This search concerns Cu7Ag (P-6m2). We want its volume per atom to come to 12.971 Å³, within 0.050 Å³, by choosing the pressure. Each setting is calculated with EAM in LAMMPS. The calculations can be done only at 0, 3, 6, 9 and 12 GPa.

We start at 0 GPa. The result is 13.780 Å³.

The last result was too high. The next step follows from the fact that pressure lowers the volume per atom. We therefore try 3 GPa. The run gives 13.468 Å³.

A straight line through the last two runs reaches the target at about 7.8 GPa. The nearest available setting is 9 GPa. It gives 12.957 Å³.

The tolerance is met. The search took three runs in total.